The question addressed here is which of 11 crystals that contain tellurium reaches a band gap of 3.74 eV, with a tolerance of 0.10 eV. It is answered by calculating the band gap with GLLB-SC in GPAW 26.7.0, candidate by candidate. The structural parameters on which these values rest were obtained in an earlier relaxation with PBE.

Each candidate is listed below with its previously known mean atomic mass.

| candidate | structure | mean atomic mass (u) |
|---|---|---|
| Cd4TeS3 | P-43m | 84.2 |
| HgCdTe2 | P2 | 142.1 |
| Mg3Te2Se | P6_3mc | 67.8 |
| Ga2TeS2 | I4_1md | 66.2 |
| RuTe2 | Pa-3 | 118.8 |
| Mg3Cd3Te2SeS3 | P31m | 70.0 |
| TeO2 | P2_12_12_1 | 53.2 |
| Zn2TeSe | R3m | 84.3 |
| Zn2Cd4Te3Se3 | Cm | 100.0 |
| Ge6Sn3Te3Se4S2 | Cm | 86.4 |
| Mg6Te3Se2S | Cm | 59.9 |

The search is guided by earlier results for crystals that contain tellurium: in these, a higher mean atomic mass is mostly accompanied by a smaller band gap.

Cd4TeS3 is taken as the starting candidate, and its band gap is found to be 1.61 eV.

This lies below the target. With its lower mean atomic mass of 53.2 u, TeO2 is calculated next and gives 4.78 eV.

The straight line defined by the last two results meets the target at a mean atomic mass of approximately 63.4 u. The next calculation is therefore for Ga2TeS2, whose mean atomic mass of 66.2 u is the closest available, and it gives 3.50 eV.

From the last two results, a linear estimate suggests a mean atomic mass of about 63.8 u. The nearest candidate still available is Mg6Te3Se2S, with a mean atomic mass of 59.9 u. It returns 3.79 eV.

This lies within the tolerance around the target of 3.74 eV, so this crystal is the one sought. The search required four runs.